# Search over biaxial strain in the (111) plane for a target density in BaSrZr2O6 (Fm-3m)

The question here is at which biaxial strain in the (111) plane the density of BaSrZr2O6 (Fm-3m) reaches 5.752 g/cm³, within 0.009 g/cm³. We answer it with calculations using PET-MAD-S 1.6 in UPET. Calculations are available only at the following settings: -0.8, 0, +0.8 and +1.6 %.

The search begins with a run at -0.8 %. The result is 5.802 g/cm³.

Given that the value is too high and that stretching a crystal usually lowers its density, the appropriate next setting is 0 %. It yields 5.746 g/cm³. This is within the tolerance, so the search stops here.